Reaching a chosen volume per atom in Al2GaInO6 (R3) by adjusting the pressure

We determine the pressure at which the volume per atom of Al2GaInO6 (R3) reaches 10.042 Å³ within 0.020 Å³, using MACE-MPA-0 calculations in MACE 0.3.16. We considered exclusively the values 0, 2.5, 5 and 7.5 GPa.

At 7.5 GPa, the initial calculation yields 9.702 Å³.

The value so far is too low. Since pressure lowers the volume per atom, the next run uses 5 GPa and gives 9.809 Å³.

From a straight line through the two latest results, the target lies near -0.4 GPa. We use 0 GPa, the closest setting, and obtain 10.049 Å³.

The result agrees with the target of 10.042 Å³ within the tolerance, and the search is complete.

Below, the runs appear in the order in which they were made.

```
pressure (GPa)  volume per atom (Å³)
7.5                            9.702
5                              9.809
0                             10.049
```